**Selecting a crystal by density of states near the Fermi level from crystals of space group Pm-3m**

The task is to find, among 13 crystals of space group Pm-3m, one with a density of states near the Fermi level of 0.351 states/eV per atom within 0.030 states/eV per atom. Candidates are calculated one by one with r2SCAN+rVV10 in VASP. Relaxation of the crystal structures was done first, with PBEsol. The mean atomic mass of the candidates, known in advance, is listed below.

```
candidate  mean atomic mass (u)
Ti4C3N                    30.19
YB6                       21.97
Co4N                      49.95
Sc3PbC                    70.82
Zr4C3N                    51.87
Cr4C3N                    32.25
Fe4N                      47.48
Sc3AlPb                   73.81
LaB6                      29.11
In4C3N                    63.66
TiNb3N4                   47.83
GaW3N                    127.05
Ru4N                      83.66
```

For crystals of space group Pm-3m, earlier results link a higher mean atomic mass to a higher density of states near the Fermi level in most cases. The choice of the next candidate follows this trend.

1. The calculation for YB6 comes first and yields 0.116 states/eV per atom.
2. Since the value lies below the target, TiNb3N4 is chosen next for its higher mean atomic mass of 47.83 u. It yields 0.459 states/eV per atom.
3. By a linear estimate, the target lies at a mean atomic mass of about 39.69 u. The next candidate is Cr4C3N, nearest at 32.25 u, with a result of 0.342 states/eV per atom.

With 0.342 states/eV per atom, Cr4C3N meets the target of 0.351 states/eV per atom after three runs.